## Crystals of space group Cm: selection of a crystal with a given minimum optical phonon frequency

The aim is to identify which of 14 crystals of space group Cm has a minimum optical phonon frequency of 38.60 cm⁻¹, within 5.00 cm⁻¹. The minimum optical phonon frequency is calculated for one candidate at a time with PBEsol in the unnamed plane-wave code. For each candidate, the mean nearest-neighbour distance has been obtained in earlier calculations. These values are listed here.

\begin{tabular}{lr}
\hline
candidate & mean nearest-neighbour distance (Å) \\
\hline
HfSiGeN4 & 1.871 \\
CdCu2SiSeO3 & 1.900 \\
Sc2SiGeO7 & 1.752 \\
Al2In3SbAs4 & 2.542 \\
Si7Ge4C & 2.228 \\
B6AsN5 & 1.604 \\
GaIn3N4 & 2.049 \\
Ga7AsP6 & 2.359 \\
Al2In3SbP4 & 2.460 \\
Al3Ga5As4P4 & 2.383 \\
Al3GaO6 & 1.800 \\
Si7Ge & 2.355 \\
Si7Ge4Pb & 2.390 \\
In4SbAsP2 & 2.589 \\
\hline
\end{tabular}

The choice of candidates is guided by earlier results for crystals of space group Cm, in which a larger mean nearest-neighbour distance mostly goes with a lower minimum optical phonon frequency. The search begins with HfSiGeN4, giving 45.32 cm⁻¹. To bring the value down, the search moved to a larger mean nearest-neighbour distance: CdCu2SiSeO3, with 1.900 Å, gave 58.72 cm⁻¹. Against the expected trend, CdCu2SiSeO3 moved the value further from the target. Factors other than the mean nearest-neighbour distance therefore play a part, and the search goes on. As the last result is too high, GaIn3N4, with a larger mean nearest-neighbour distance (2.049 Å), was calculated next and gave 84.55 cm⁻¹. Contrary to expectation, GaIn3N4 gave a result further from the target, so the mean nearest-neighbour distance cannot serve as the sole guide. Further candidates are considered. Since the value was above the target, Si7Ge4Pb was tried next, with a larger mean nearest-neighbour distance of 2.390 Å. The result was 33.60 cm⁻¹. The target of 38.60 cm⁻¹ is thereby met within the tolerance, and this crystal is identified as the one sought.